# Finding the biaxial strain in the (0001) plane that gives AlGaO3 (R3c) the wanted volume per atom

The goal is a volume per atom of 9.183 Å³ for AlGaO3 (R3c), within 0.020 Å³. We vary the biaxial strain in the (0001) plane and calculate each setting with r2SCAN in the unnamed plane-wave code. We pick the answer from 0, +1.2, +2.4 and +3.6 %, because those are the only settings we can run.

We begin with +2.4 %, which gives 9.348 Å³.

The current value is too high. Physics tells us that stretching a crystal usually gives it more volume. On that basis we pick 0 % next and get 9.039 Å³.

Fitting a straight line to the last two runs puts the target near +1.1 %. We take +1.2 %, the closest setting, which yields 9.193 Å³.

This meets the target of 9.183 Å³ within the tolerance, which ends the search after three runs.